A minimum direct gap of 1.47 eV, to within 0.10 eV, is sought among 14 crystals of space group R-3 that contain oxygen. Each candidate in turn is calculated with PBEsol in the unnamed code. Earlier calculations provide the formation energy of every candidate, as listed in the following table.

```json
[
  {"candidate": "La2MgGeO6", "formation energy (eV/atom)": -2.93},
  {"candidate": "CdSiO3", "formation energy (eV/atom)": -2.09},
  {"candidate": "AlCuC2O6", "formation energy (eV/atom)": -1.61},
  {"candidate": "InCuC2O6", "formation energy (eV/atom)": -1.27},
  {"candidate": "CaLa2SiO6", "formation energy (eV/atom)": -3.24},
  {"candidate": "Ba2LaTaO6", "formation energy (eV/atom)": -3.17},
  {"candidate": "MgGeO3", "formation energy (eV/atom)": -2.22},
  {"candidate": "MgSiO3", "formation energy (eV/atom)": -2.82},
  {"candidate": "Y2ZnNiO6", "formation energy (eV/atom)": -2.33},
  {"candidate": "KNbO3", "formation energy (eV/atom)": -2.58},
  {"candidate": "Sc6TeO12", "formation energy (eV/atom)": -3.15},
  {"candidate": "MgSnO3", "formation energy (eV/atom)": -2.16},
  {"candidate": "La2O3", "formation energy (eV/atom)": -3.37},
  {"candidate": "La2SnPbO6", "formation energy (eV/atom)": -2.42}
]
```

For crystals of space group R-3 that contain oxygen, previous results indicate that the formation energy and the minimum direct gap tend to move in opposite directions, a higher formation energy mostly accompanying a smaller minimum direct gap. The next candidate is chosen with this in mind.

Beginning with CdSiO3, the result is 2.61 eV.

Since the result exceeds the target, AlCuC2O6 is chosen next for its higher formation energy of -1.61 eV/atom. Its value is 1.43 eV.

The search therefore ends here, after two runs, with this crystal as the answer.